Which of these 11 crystals of four elements has a band gap of 3.04 eV, within 0.10 eV? We find out by calculating one candidate after another with optB88-vdW in VASP. The crystal structures were relaxed beforehand with r2SCAN, a different method from the one used here.

The mean atomic mass is known for all candidates. Here it is:

| candidate | mean atomic mass (u) |
|---|---|
| Ti4AlAsC2 (P-6m2) | 39.7 |
| HfNbCr2Mo4 (P4/mmm) | 94.9 |
| Sc2SiGeO7 (Cm) | 27.5 |
| Cd2AgCCl (Imma) | 76.0 |
| Zn2GaAgTe4 (I-42m) | 102.3 |
| Ba2TaAlO6 (Fm-3m) | 57.9 |
| Al2Ga2SnO8 (C2/m) | 33.9 |
| BeCd3SeS3 (R3m) | 65.2 |
| KLaTi2O6 (I-42m) | 37.0 |
| Ba3Al3SiGe2 (R32) | 74.0 |
| NiCuPd4Sn2 (Pmmm) | 98.2 |

For crystals of four elements, earlier results point one way: a higher mean atomic mass mostly comes with a smaller band gap. The choice of candidate follows this. We start with HfNbCr2Mo4, which gives 0.00 eV. Too low. So next a crystal with a lower mean atomic mass: Ti4AlAsC2, whose mean atomic mass is 39.7 u. It gives 0.00 eV. Since that is too low, we pick a crystal with a lower mean atomic mass, namely Sc2SiGeO7 at 27.5 u. It gives 4.44 eV. Join the last two results with a straight line and the target falls at a mean atomic mass near 31.3 u. We take Al2Ga2SnO8, with 33.9 u, and get 3.06 eV. Al2Ga2SnO8 gives 3.06 eV, which meets the target of 3.04 eV. That took four runs.